Here the density of MoP (WC type) should come out at 7.991 g/cm³, within 0.030 g/cm³. The unknown is the pressure. We search for it with PET-OMAD-S runs in UPET 0.3.1. Calculations can be run at 0, 4, 8 and 16 GPa, and at no other setting.

At 0 GPa, the starting point, the value is 7.488 g/cm³. The current value is too low. It is known that pressure raises the density. This points towards 4 GPa, which gives 7.626 g/cm³.

A straight line through the last two runs reaches the target at about 14.6 GPa. The nearest setting available is 16 GPa. It gives 7.991 g/cm³. This is within the tolerance, so the search ends.